## A search among crystals that contain arsenic for a crystal with a given minimum optical phonon frequency

Among 10 crystals that contain arsenic, we seek one whose minimum optical phonon frequency equals 98.9 cm⁻¹ within 3.0 cm⁻¹, evaluating the candidates one after another with PET-OMAD-S in UPET 0.3.1.

The candidates and their bulk moduli, known from earlier calculations, are listed below.

| candidate | bulk modulus (GPa) |
|---|---|
| Ga8Sb3As5 (Cm) | 56.14 |
| AlGa7As6N2 (R3) | 76.21 |
| AlGa2SbAs2 (I-4m2) | 58.11 |
| Cu2As (P4/nmm) | 115.88 |
| Ga5Sb2As2P (R3m) | 58.27 |
| Al2In2Sb3As (R3m) | 47.73 |
| Al4SbAsN2 (P-42m) | 101.00 |
| PtAs2 (Pa-3) | 142.62 |
| Al3Ga2As5 (R3m) | 65.76 |
| Al2GaAs3 (Cc) | 65.99 |

Earlier results for crystals that contain arsenic show that those with a higher bulk modulus mostly have a higher minimum optical phonon frequency, and this guided the choice of candidates.

For the first candidate, Al2In2Sb3As, the calculation gives 28.8 cm⁻¹.

This is too low, so a crystal with a higher bulk modulus comes next: PtAs2, whose bulk modulus is 142.62 GPa. It gives 98.6 cm⁻¹.

Since this result lies within the tolerance, the crystal is the one sought, and no further candidates were needed.